Adjusting strain along [010] under uniaxial stress to reach a target density in Ti6CN5 (P2/m)

Calculations at the r2SCAN level in VASP 6.6.1 are used here to find at which strain along [010] under uniaxial stress the density of Ti6CN5 (P2/m) equals 5.27 g/cm³, within 0.01 g/cm³. For now, the runs are limited to the settings -3, -1.5, 0, +1.5 and +3 %.

At -1.5 %, the first result is 5.35 g/cm³. Our value at this stage is too high, and stretching a crystal usually lowers its density. The next setting is therefore 0 %, with a result of 5.31 g/cm³. A straight line through the last two runs reaches the target at about +1.5 %. The nearest available setting is +1.5 %, which gives 5.26 g/cm³. Here the result falls within the tolerance around the target 5.27 g/cm³, and the search ends.

In the table that follows, each run described so far is listed in the order in which it was made.

| strain (%) | density (g/cm³) |
|---|---|
| -1.5 | 5.35 |
| 0 | 5.31 |
| 1.5 | 5.26 |